At which biaxial strain in the (001) plane does TiNb2VSe8 (C2/m) attain a mean nearest-neighbour distance of 2.5021 Å, within 0.0007 Å? PBEsol calculations in GPAW 26.7.0 address this. The accessible settings are limited to -0.75, 0, +0.75 and +1.5 %.

A first calculation at 0 % returns 2.5075 Å. Physical reasoning sets the next step: stretching a crystal usually moves its atoms apart. As the value is too high, the search continues at -0.75 % and obtains 2.5025 Å. Agreement with the target of 2.5021 Å is within the tolerance, which concludes the search after two runs.